### Finding the pressure at which Sc2InN3 (Immm) reaches a target volume per atom

We seek the pressure at which the volume per atom of Sc2InN3 (Immm) reaches 11.44 Å³ within 0.02 Å³, using calculations with PET-MAD-S 1.6 in UPET. Runs exist for 0, 2, 4 and 6 GPa and for no other setting.

Starting at 4 GPa, the result is 11.54 Å³. The value so far is too high. Since pressure lowers the volume per atom, the next setting is 6 GPa, which gives 11.43 Å³. This is within tolerance of the target, and the search ends.